**Selecting from crystals of space group P3m1 that contain sulfur by density**

Here we search 9 crystals of space group P3m1 that contain sulfur for a density of 6.790 g/cm³ within 0.100 g/cm³. We run MACE-MPA-0 calculations in MACE 0.3.16, one candidate after the other.

To guide the search we use the mean atomic mass, already known for each candidate and listed below.

```
candidate,mean atomic mass (u)
Hg6SeS5,120.23
Cd5HgTe3S3,103.47
Mg6TeSe4S,51.78
AlAgS2,49.74
Ca3SiS,36.08
Cd6SeS5,76.14
Mg2Zn4SeS5,45.78
SnPb2SeS2,112.70
Zn6SeS5,52.63
```

Earlier results for crystals of space group P3m1 that contain sulfur show that those with a higher mean atomic mass mostly have a higher density. We use this to guide the choice.

The search starts at Cd5HgTe3S3, and the density we obtain is 5.431 g/cm³. Too low. We therefore choose Hg6SeS5, with a higher mean atomic mass of 120.23 u, and obtain 7.191 g/cm³. The linear estimate gives a mean atomic mass of about 116.41 u. The nearest candidate left is SnPb2SeS2, whose mean atomic mass is 112.70 u, and its result is 6.807 g/cm³. So this crystal fits the target within the tolerance, and we stop here.